### Screening crystals of space group P4/mmm by minimum direct gap

Among 14 crystals of space group P4/mmm, we look for a minimum direct gap of 0.583 eV, with a tolerance of 0.080 eV. The minimum direct gap is calculated with optB88-vdW in SIESTA, one crystal after another. Before these calculations, all structures had been relaxed with PBE. We already know the mean atomic mass of all candidates. It is listed here.

```
candidate   mean atomic mass (u)
KTi2BiO6                   43.98
KLaTi2O6                   36.97
Ba3HfTi2O9                 55.35
La2ScAlO6                  44.58
Ba2ZrHfO6                  64.04
Ba2ZrSnO6                  58.06
KScTi2O6                   27.58
Ba3Ti2SnO9                 51.36
KTi2AlO6                   25.78
Sr2ScTaO6                  49.71
Ba2ZrTiO6                  50.97
La2YAlO6                   48.97
BaSrHf2O6                  67.79
Ca3BN3                     24.72
```

The choice is guided by a trend seen in earlier results for crystals of space group P4/mmm: a higher mean atomic mass mostly means a larger minimum direct gap. The search begins with KLaTi2O6. Its calculated minimum direct gap is 2.074 eV. Too high, so we pick a lower mean atomic mass. For Ca3BN3, with 24.72 u, we get 0.629 eV. The search ends here, since this crystal is the one sought.